A screen of crystals with the cubic perovskite structure that contain oxygen by density

Which of 12 crystals with the cubic perovskite structure that contain oxygen reaches a density of 4.761 g/cm³, to within 0.100 g/cm³? Candidates are calculated in turn with PBEsol in GPAW 26.7.0.

The table gives the known mean atomic mass of every candidate.

| candidate | mean atomic mass (u) |
|---|---|
| KNbO3 | 36.00 |
| BaTiO3 | 46.64 |
| CaMoO3 | 36.80 |
| GeSnO3 | 47.87 |
| LaCoO3 | 49.17 |
| CsSbO3 | 60.53 |
| AgNbO3 | 49.75 |
| BaWO3 | 73.83 |
| BaCeO3 | 65.09 |
| CaNbO3 | 36.20 |
| BaScO3 | 46.06 |
| TiBiO3 | 60.97 |

The choice is guided by earlier results for crystals with the cubic perovskite structure that contain oxygen: in these, a higher mean atomic mass mostly comes with a higher density.

The first candidate is LaCoO3, with a density of 7.505 g/cm³. With the result above the target, the search moves to a lower mean atomic mass and takes KNbO3 (36.00 u), which gives 4.743 g/cm³. This is the crystal that matches 4.761 g/cm³, found after two runs.